We look for a crystal among 11 crystals of four elements whose effective electron mass is 0.603 mₑ, to within 0.020 mₑ. Each candidate is calculated in turn, using GLLB-SC in GPAW 26.7.0. The crystal structures were relaxed beforehand with r2SCAN. The band gap of each candidate is known from earlier calculations. The values are listed below.

| candidate | band gap (eV) |
|---|---|
| Zn3CdSeS3 (P3m1) | 2.51 |
| GeSnSeS (R3m) | 0.64 |
| ZnCdSi2O6 (R3) | 5.24 |
| Cd6TeSe4S (Cm) | 1.11 |
| ZnCdHgTe3 (Imm2) | 0.64 |
| ZnCd2Te2Se (Imm2) | 1.20 |
| Al3In2BN6 (Cm) | 2.83 |
| ScGe3H3O6 (R3m) | 3.73 |
| Mg2ScNbO6 (P4/mmm) | 3.96 |
| Zn4Te2SeS (P-42m) | 1.76 |
| Bi4Se3SI4 (Pm) | 2.86 |

Among crystals of four elements, a larger band gap mostly goes with a larger effective electron mass. The search uses this rule to choose the next candidate.

1. First, ZnCdHgTe3 is calculated. The result is 0.044 mₑ.
2. The target is higher than this result. A candidate with a larger band gap is therefore chosen. ScGe3H3O6, at 3.73 eV, gives 0.952 mₑ.
3. From a linear estimate through the last two points, the target lies at a band gap of about 2.54 eV. Zn3CdSeS3, at 2.51 eV, comes closest and returns 0.173 mₑ.
4. A straight line through the last two results puts the target at a band gap of about 3.18 eV. Of the crystals left, Bi4Se3SI4 comes nearest with 2.86 eV, and it gives 0.390 mₑ.

The search ends here without a match. The results so far and the search rule place the wanted crystal at a band gap between 2.86 eV and 3.73 eV. None of the untried candidates has a band gap in that range. The closest result was that of Bi4Se3SI4, at 0.390 mₑ.